The minimum direct gap of Nb2SnO6 (P-3m1) was to be brought to 1.27 eV, within 0.01 eV, by choice of the pressure. The runs used PBE in GPAW. Relaxation of the structures had been done with r2SCAN, ahead of the calculations listed here. No runs were possible between or beyond the listed settings, which were 0, 2, 4 and 6 GPa.

At 0 GPa, the first run gave 1.35 eV.

After the first run at an extreme setting gave a value that was too high, the search was limited to settings on one side. The result for 4 GPa was 1.19 eV.

A linear estimate from the last two runs put the target at about 2.0 GPa. The run was made at 2 GPa, the nearest available, and gave 1.27 eV.

This was close enough to 1.27 eV, and the search was closed after three runs.